Among 14 crystals that contain oxygen, the task is to find one with a maximum lasting d-shell moment of 1.051 μB, within 0.100 μB. Candidates were run with PBEsol+DMFT in w2dynamics, one by one. Structures were relaxed with HSE06 first, and the properties were then calculated on those fixed structures with a different method. The calculations assume a paramagnet at 600 K. Earlier calculations give the following values of maximum instantaneous d-shell moment for the candidates.

```
candidate           max. instantaneous moment of a d shell (μB)
BaCaGaRuO6 (F-43m)                                          2.6
Zr3TiO8 (I-42m)                                             1.2
MgTi2O5 (Cmcm)                                              1.2
MgVO3 (Cmcm)                                                1.6
CaNiO2 (Cmcm)                                               1.9
Ba2LaRuO6 (R-3)                                             2.7
Ca2YRuO6 (C2/m)                                             2.7
NiWO4 (P2/c)                                                1.9
MgTiO3 (R-3)                                                1.2
SrNiO2 (Cmcm)                                               1.9
BaNiO2 (Cmcm)                                               1.9
NbAlO4 (C2/m)                                               1.4
Mg2NiO3 (Immm)                                              1.9
V2CuO6 (P-1)                                                0.9
```

The choice is guided by earlier results for crystals that contain oxygen. In these, crystals with a larger maximum instantaneous d-shell moment mostly also have a larger maximum lasting d-shell moment.

Starting with Ba2LaRuO6, the calculated maximum lasting d-shell moment is 2.389 μB. The result lies above the target. We therefore moved to a smaller maximum instantaneous d-shell moment and tried CaNiO2 (1.9 μB), which gives 1.788 μB. The last two results, joined by a straight line, suggest a maximum instantaneous d-shell moment of about 0.9 μB. The nearest candidate still available is V2CuO6 at 0.9 μB. It gives 0.804 μB. The result lies below the target. We therefore moved to a larger maximum instantaneous d-shell moment and tried Zr3TiO8 (1.2 μB), which gives 0.000 μB. With Zr3TiO8 the value went the wrong way, contrary to the rule of thumb. Clearly the maximum instantaneous d-shell moment does not decide everything, and the search goes on. Since the value is too low, the next candidate should have a larger maximum instantaneous d-shell moment. That is MgVO3, at 1.6 μB, and it yields 1.011 μB. That settles it. This crystal is the one looked for, after five runs in total.